For InSe (P-6m2), I searched for the biaxial strain in the (0001) plane that sets its volume per atom to 29.358 Å³, within 0.070 Å³, using PBE+D3(BJ) in GPAW. I could only run the calculations at -2, -1, 0, +1 and +2 %, so the answer has to come from those settings.

I began with 0 %, which gives 29.028 Å³. So far the value was too low. It is well established that stretching a crystal usually gives it more volume, so the next setting to try was +1 %, and it gave 29.383 Å³. This falls within the tolerance, and I stopped there.